At what strain along [110] under uniaxial stress does the density of GaP (zinc blende) reach 4.150 g/cm³, within 0.004 g/cm³? Calculations with PBEsol in ABINIT 10.8.3 answer this. Only a limited set of settings is available. It consists of -2, -1, 0, +1 and +2 %.

We start at +1 %. The result is 4.126 g/cm³. Our value is too low. Because stretching a crystal usually lowers its density, the search moves toward -1 %. That run gives 4.170 g/cm³. Next comes a linear estimate. The last two runs point to about -0.1 %. At 0 %, the closest setting, the result is 4.148 g/cm³. The result matches 4.150 g/cm³ within the tolerance. We stop here.